Calculations with PBEsol+D3 in SIESTA 5.4.2 were run on one candidate at a time to find which of 16 films with (11-20) faces had an electron affinity of 4.036 eV, within 0.060 eV. All structures used here had been relaxed beforehand with PBE.

Values of band gap for each candidate, taken from earlier calculations, were as follows.

| candidate | crystal structure | film | band gap (eV) |
|---|---|---|---|
| MgCd4Se5(11-20) | R3m | 6.5 Å | 1.784 |
| AlGa4Sb5(11-20) | R3m | 8.8 Å | 0.681 |
| Al2InSb3(11-20) | P3m1 | 4.5 Å | 1.400 |
| AlIn2P3(11-20) | P3m1 | 6.2 Å | 0.699 |
| InCuO2(11-20) | P6_3/mmc | 6.7 Å | 0.298 |
| InAlN2(11-20) | R3m | 10.0 Å | 0.878 |
| AlIn2As2P(11-20) | P3m1 | 4.2 Å | 1.847 |
| MgZn4SeS4(11-20) | R3m | 7.8 Å | 2.798 |
| Cd3Hg2SeS4(11-20) | R3m | 6.4 Å | 1.511 |
| AlInAsP(11-20) | R3m | 8.2 Å | 1.337 |
| InN(11-20) | wurtzite | 10.7 Å | 0.393 |
| AlGaO3(11-20) | R3c | 7.4 Å | 2.088 |
| AlGa2AsP2(11-20) | P3m1 | 5.9 Å | 0.439 |
| MgCd2SeS2(11-20) | P3m1 | 4.2 Å | 2.635 |
| ZnCdO2(11-20) | R3m | 5.1 Å | 1.167 |
| GaAlSb2(11-20) | R3m | 11.0 Å | 0.592 |

Among films with (11-20) faces, a larger band gap had mostly gone with a smaller electron affinity in earlier results, and the choice was guided by this. The first calculation, for AlGa4Sb5(11-20), gave 3.859 eV. To bring the value up toward the target, AlGa2AsP2(11-20) was taken next for its smaller band gap of 0.439 eV. The result was 4.915 eV. A straight line through the last two results put the target at a band gap of about 0.640 eV. Of the remaining candidates, GaAlSb2(11-20) came nearest, with 0.592 eV, and it gave 4.000 eV. Its result lay close enough to the target of 4.036 eV, so this was the crystal that was looked for.